For InCuBr4 (C2/m), the question is which pressure gives a volume per atom of 26.17 Å³ within 0.10 Å³. Each run is a PBE+D3(BJ) calculation in VASP 6.6.1. The answer is limited to the computed settings, which are 0, 0.5, 1, 1.5 and 2 GPa.

A first calculation at 0 GPa yields 26.79 Å³. The last result is too high. As pressure lowers the volume per atom, the next candidate is 0.5 GPa, whose run gives 26.14 Å³. This value is close enough to 26.17 Å³, so no further runs are needed. Total: two runs.